Searching crystals of space group P4/mmm for a chosen maximum zone-centre phonon frequency without LO shift

We search 11 crystals of space group P4/mmm for a maximum zone-centre phonon frequency without LO shift of 177.3 cm⁻¹, within 20.0 cm⁻¹. Candidates are calculated one by one with PET-MAD-S 1.6 in UPET. Each candidate's volume per atom, taken from earlier calculations:

| candidate | volume per atom (Å³) |
|---|---|
| GaInS2 | 20.19 |
| YAlN2 | 12.05 |
| TiNbAl6 | 15.70 |
| TaNbCN | 11.00 |
| RbWP2F | 19.78 |
| WTeS6 | 29.19 |
| Re3MoO12 | 13.24 |
| La2MgInAg4 | 23.47 |
| CsRbF2 | 24.94 |
| Sn2SbI | 33.02 |
| BaSrCl4 | 30.65 |

For crystals of space group P4/mmm, earlier results show that a larger volume per atom mostly goes with a lower maximum zone-centre phonon frequency without LO shift. This guides the choice.

The first candidate is TaNbCN. Its maximum zone-centre phonon frequency without LO shift comes out as 519.9 cm⁻¹. This lies above the target. We move to a larger volume per atom and pick GaInS2 (20.19 Å³). It gives 234.2 cm⁻¹. With a straight line through the last two results, we expect the target near a volume per atom of 22.02 Å³. We take La2MgInAg4 (23.47 Å³) and get 164.4 cm⁻¹. This crystal fits. No further candidate is needed.